### Searching crystals that contain germanium for a chosen effective hole mass

The aim is to find, among 8 crystals that contain germanium, one with an effective hole mass of 0.65 mₑ, within 0.04 mₑ. Candidates are calculated one after another with PBEsol in VASP. The table below gives the band gap of every candidate, taken from earlier calculations.

| candidate | structure | band gap (eV) |
|---|---|---|
| Mg3SiGe2N6 | P31c | 0.5 |
| La6Ag2SiGeS14 | P3 | 1.8 |
| ZnGeSnO4 | Imma | 0.5 |
| Si4GeSn2PbO16 | Cm | 1.5 |
| Mg4SiGeO8 | P3m1 | 3.9 |
| Ba4GeTe4Se | R3m | 0.7 |
| SiGeSnN4 | Cm | 1.1 |
| Cd4Si3GeN8 | P1 | 1.5 |

Earlier results for crystals that contain germanium show that those with a larger band gap mostly have a larger effective hole mass. This guides the choice of the next candidate. First comes Cd4Si3GeN8, with an effective hole mass of 1.05 mₑ. That is too high, so the next candidate has a smaller band gap: SiGeSnN4, with 1.1 eV. It gives 0.65 mₑ. SiGeSnN4 meets the target with 0.65 mₑ, after two runs.